**Finding the share of N replaced by C at which Ga3AlN4 (Pm) reaches a target distance to the site's neighbours**

For Ga3AlN4 (Pm), we look for the share of N replaced by C that gives a distance to the site's neighbours of 1.979 Å within 0.002 Å. Each run is a calculation with PBE in VASP. Only the settings 0, 6.25, 12.5 and 25 % can be used in the calculations.

We begin at 6.25 % and obtain 1.975 Å.

This is too low. Since a single run does not show in which direction to proceed, a second run is made at 12.5 %. It gives 1.979 Å. This result lies within the tolerance of the target, and the search ends here.